I want to find which of 10 crystals of space group R3m has a minimum optical phonon frequency of 192 cm⁻¹, within 4 cm⁻¹. I calculate the minimum optical phonon frequency for one candidate at a time with AM05 in SIESTA.

The table below gives the mean atomic mass of each candidate, which I already had.

```
candidate   mean atomic mass (u)
SrZrAg2Sn2                105.33
MgGeN2                     31.24
MgSnN2                     42.76
Si3Sn                      50.74
ZnSnN2                     53.03
AlInO3                     37.96
MgPbSeS                    85.63
KLaBrN                     67.98
MgSiN2                     20.10
CdPbSeS                   107.66
```

Among crystals of space group R3m, a higher mean atomic mass has mostly gone with a lower minimum optical phonon frequency in earlier results, so I let that guide the choice.

1. I started with AlInO3 and got 178 cm⁻¹.
2. That falls short, so I went to a lower mean atomic mass with MgGeN2 (31.24 u): 147 cm⁻¹.
3. With MgGeN2 the result got further from the target, so the mean atomic mass alone does not decide it. To bring the value up I chose MgSiN2, whose mean atomic mass of 20.10 u is lower. Its result is 194 cm⁻¹.

That matches 192 cm⁻¹ within tolerance, so I have my crystal.